This section seeks the biaxial strain in its plane that brings the band gap of BN (single layer) to 5.681 eV within 0.005 eV, using a series of HSE06@PBE calculations in GPAW. The crystal structures had been relaxed beforehand with PBEsol. The set of settings at which calculations were possible is limited to -1.5, -0.75, 0, +0.75 and +1.5 %.

A first run is made at 0 %, giving 5.640 eV. As the value is too low and the direction of change is not yet known, a further calculation is performed at +1.5 %. It gives 5.682 eV. This lies within the tolerance around the target of 5.681 eV, and the search ends after two runs.